Finding the pressure that gives H4C8N (P-1) a chosen lattice parameter c

The question is which pressure gives H4C8N (P-1) a lattice parameter c of 8.76 Å, with a tolerance of 0.01 Å. Runs with rVV10 in VASP 6.6.1 settle it. The setting must come from the list 0, 1, 2 and 3 GPa, as these are the only values at which a run is possible.

At 0 GPa, the starting point, the calculation yields 9.00 Å. The value so far is too high. Since pressure usually shortens the lattice parameters, the next run moves to 1 GPa, which gives 8.89 Å. A linear estimate from the last two runs places the target near 2.2 GPa. We run at 2 GPa, the closest available setting, and obtain 8.81 Å. A straight line through the last two runs reaches the target at about 2.6 GPa. The nearest available setting is 3 GPa, and it gives 8.75 Å. This lies within the tolerance, and the search ends after four runs.

All runs from the preceding discussion appear in the table below in the order of their execution.

| pressure (GPa) | c (Å) |
|---|---|
| 0 | 9.00 |
| 1 | 8.89 |
| 2 | 8.81 |
| 3 | 8.75 |